The aim of this experiment is to find the strain along [010] under uniaxial stress at which WSiGe (Ibam) has a volume per atom of 14.03 Å³, with a tolerance of 0.02 Å³. The runs use PBEsol in VASP 6.6.1. Within this protocol, a run can be made at each of -2.4, -1.2, 0, +1.2 and +2.4 %, and at no setting outside this list.

At -2.4 %, the starting point, the calculation gives 13.92 Å³. The value so far is too low. Since stretching a crystal usually gives it more volume, the next run moves to 0 %, which gives 14.15 Å³. A linear estimate from the last two points puts the target near -1.3 %, so the run is made at -1.2 %, the closest setting available, and gives 14.03 Å³. With this the target of 14.03 Å³ is met within the tolerance, and the search is complete.